For WMo3Se6S2 (Cm), the minimum direct gap is to be brought to 1.662 eV, within 0.007 eV, by choosing the biaxial strain in the (100) plane. Calculations with GLLB-SC in GPAW at different settings settle the question. The calculations use crystal structures that had already been relaxed with another method, r2SCAN+D3(BJ). Here the available settings are -4.5, -3, -1.5 and 0 %, and results exist for no others.

Starting at 0 %, the result is 1.683 eV. We started at one end of the available settings, and the value there is too high. Only the settings on the opposite side can help, so the next run uses −3 % and yields 1.628 eV. Drawing a straight line through the last two results, we expect the target near −1.1 %. We therefore run at −1.5 %, the closest available setting, and obtain 1.665 eV. That is close enough to the target, and the search is complete after three runs.